Sought is the share of Te replaced by Se at which ZnCd3Te3S (Amm2) has a lattice parameter c of 11.8552 Å (within 0.0400 Å). Calculations with Stillinger-Weber in LAMMPS are used for this. Runs can be performed at the following settings only: 0, 33.3, 66.7 and 100 %.

First, 66.7 % is tried. This gives 11.9920 Å.

The result is too high, and the direction cannot be told from a single run. At 100 %, 11.7775 Å is then found. Between the neighbouring settings 66.7 % and 100 % the target of 11.8552 Å is crossed, yet neither result falls within the tolerance. The best result, 11.7775 Å, was obtained at 100 %. If a straight line is drawn between the two results, 11.8552 Å is reached at about 88 %.